### On the share of Ga replaced by Al required for a chosen lattice parameter b in Ga3Se2S (single layer)

We determine the share of Ga replaced by Al at which the lattice parameter b of Ga3Se2S (single layer) reaches 19.3432 Å to within 0.0090 Å, using PET-OMat-S calculations in UPET 0.3.1. No settings other than 0, 33.3, 66.7, 83.3 and 100 % were included in the calculations.

A first run is performed at 33.3 % and gives 19.4658 Å. As the result lies above the target and the direction of change is not yet known, a second calculation is carried out at 0 %. It gives 19.5212 Å. As the last step went the wrong way, a run on the other side, at 83.3 %, is made. This yields 19.3650 Å. From a linear estimate through the last two points, the target should lie at roughly 95 %. At 100 %, the closest available setting, we obtain 19.3185 Å. The target of 19.3432 Å lies between the results for the adjacent settings 83.3 % and 100 %, yet neither falls within the tolerance. The closer of the two is 83.3 %, at 19.3650 Å, and linear interpolation places the target at approximately 91 %.